Goal: a mean nearest-neighbour distance of 2.617 Å for Cd6TeSe2S3 (P3m1), within 0.001 Å, set by biaxial strain in the (0001) plane. All runs are PBE calculations in VASP 6.6.1. Calculations can be set up at -1.5, -0.75, 0, +0.75 and +1.5 % and at no other settings.

At 0 %, the result is 2.622 Å. Stretching a crystal usually moves its atoms apart. As the value is too high, −0.75 % is the next setting to try. It gives 2.617 Å. With this result inside the tolerance, the search ends. It took two runs.